What biaxial strain in the (001) plane gives Ba2CoMoO6 (Fm-3m) a density of 6.815 g/cm³, within 0.010 g/cm³? PBEsol calculations in Quantum ESPRESSO 7.5 provide the answer. The choice is limited to -2, -1, 0, +1 and +2 %, since runs are possible only there.

A first run at −2 % yields 6.930 g/cm³. So far the result is too high, and stretching a crystal usually lowers its density. The search therefore continues with −1 %, giving 6.877 g/cm³.

By a straight line through the last two points the target lies at about +0.2 %. The run at 0 %, nearest to it, gives 6.821 g/cm³. That lies close enough to the target of 6.815 g/cm³, and the search stops here.